Here we search 12 crystals of space group I-4 that contain oxygen for one with a density of 8.031 g/cm³, accepting a deviation of 0.100 g/cm³. The calculations, made one candidate at a time, use PBEsol in the unnamed code. To guide the search we use the mean atomic mass, which is known for each candidate and shown in the following table.

| candidate | mean atomic mass (u) |
|---|---|
| Sc2TaVO8 | 37.48 |
| HfTiGe2O8 | 41.63 |
| HfGe2SnO8 | 47.54 |
| Hf2SiGeO8 | 48.81 |
| BaCaWPbO6 | 66.44 |
| Zn4SiSnO8 | 38.31 |
| Zr2HfTiO8 | 44.73 |
| CuAuRe2O8 | 63.41 |
| SrCaTiPtO6 | 46.66 |
| AlPO4 | 20.33 |
| LiAgB2O4 | 25.05 |
| SrMgMoPbO6 | 51.11 |

For crystals of space group I-4 that contain oxygen, earlier results suggest a simple rule: where the mean atomic mass is higher, the density is mostly higher as well. We let this rule guide the search.

1. We begin with Zn4SiSnO8. Its density comes out as 5.168 g/cm³.
2. This is too low, so we next choose a crystal with a higher mean atomic mass: CuAuRe2O8, whose mean atomic mass is 63.41 u. It gives 8.060 g/cm³.

This crystal therefore meets the target of 8.031 g/cm³, and the search is complete. It took two runs.